This brief searches 14 crystals of three elements for one whose minimum direct gap is 3.886 eV, to within 0.100 eV. Each candidate is calculated in turn with PBEsol, using VASP. For each candidate, the formation energy is already available from earlier calculations.

| candidate | formation energy (eV/atom) |
|---|---|
| Na3AsS3 (R3c) | -0.85 |
| TiSi3O8 (R3m) | -2.90 |
| SrHfN2 (R-3m) | -1.55 |
| MgZn3O4 (Pmmm) | -1.74 |
| TaAlO4 (Pnc2) | -3.00 |
| Ag3SCl (R3) | -0.18 |
| In2BP3 (I-4m2) | 0.06 |
| CsLuS2 (R-3m) | -1.84 |
| B5P4N (Cm) | -0.39 |
| BiAsS4 (I4_1/a) | -0.02 |
| Ga3BP4 (R3m) | -0.23 |
| BiVO4 (I4_1/amd) | -2.05 |
| K2BaS2 (P-3m1) | -1.45 |
| Si3Ge4Sn (P-43m) | 0.05 |

The choice here is guided by earlier results for crystals of three elements: a higher formation energy mostly comes with a smaller minimum direct gap.

First in line is SrHfN2, with a calculated value of 0.732 eV.

To bring the value up, the search moves to a lower formation energy. With -3.00 eV/atom, TaAlO4 is chosen, and it gives 3.853 eV.

With this result, the search has found its crystal after two runs.